The question for Zn2PI (P3m1) is at which share of I replaced by Br its lattice parameter c reaches 7.1458 Å, within 0.0200 Å. I am answering it with PBEsol calculations in VASP 6.6.1. Runs are possible only at 0, 33.3, 66.7 and 100 %, so the answer has to come from these settings.

My first calculation was at 100 %. The result is 6.8308 Å. First run: extreme setting, value too low. Remaining settings lie on one side. Run at 66.7 % gives 6.9939 Å. Drawing a straight line through the last two results, I estimate the target at roughly 36 %. I ran the closest available setting, 33.3 %, and got 7.0926 Å. From a straight line through the two most recent points, the target should be near 15 %. Running at 0 %, the closest available setting, gives 7.1524 Å. This result lies within the tolerance, and I ended the search at this point.

For reference, here are the runs from this report in the order in which I carried them out.

```
share replaced (%)   c (Å)
100                 6.8308
66.7                6.9939
33.3                7.0926
0                   7.1524
```